### Locating a target volume per atom within crystals of space group Cm

Objective: identify which of 11 crystals of space group Cm has a volume per atom of 30.487 Å³, within 0.800 Å³. The volume per atom is calculated for one candidate at a time with PET-OMat-S in UPET. The following table gives the mean atomic mass of every candidate, which is available in advance.

\begin{tabular}{lr}
\hline
candidate & mean atomic mass (u) \\
\hline
BaSrCd4Si4 & 79 \\
Ge2TeS & 76 \\
Ti3WSi8 & 46 \\
Sc2FeBiO6 & 45 \\
Si5Sn3 & 62 \\
Ca4I5Br3 & 86 \\
Sn2TeSe & 111 \\
Sc3CoBC3 & 30 \\
FeNi & 57 \\
Al3GaSbAs2P & 57 \\
Si6Ge2SnC3 & 39 \\
\hline
\end{tabular}

Selection rule, valid for crystals of space group Cm: a higher mean atomic mass mostly indicates a larger volume per atom, according to earlier results.

The search begins with FeNi, which gives 11.244 Å³. Since the value falls short of the target, the search moves to a higher mean atomic mass. Sn2TeSe, at 111 u, gives 30.730 Å³. This crystal meets the criterion, which concludes the search.